Calculations with TPSS in VASP 6.6.1 are used to determine the biaxial strain in the (11-20) plane at which NbTe (NiAs type) has a density of states near the Fermi level of 0.50 states/eV per atom, to within 0.01 states/eV per atom. The geometries were taken from an earlier relaxation with r2SCAN. No settings other than -1, 0, +1 and +2 % were considered in the runs.

At 0 %, the initial run returns 0.47 states/eV per atom. The value lies below the target. Since one run alone cannot show the direction, we try +1 % next and obtain 0.50 states/eV per atom. That result is close enough to the target, so no further runs are needed. In total the search took two runs.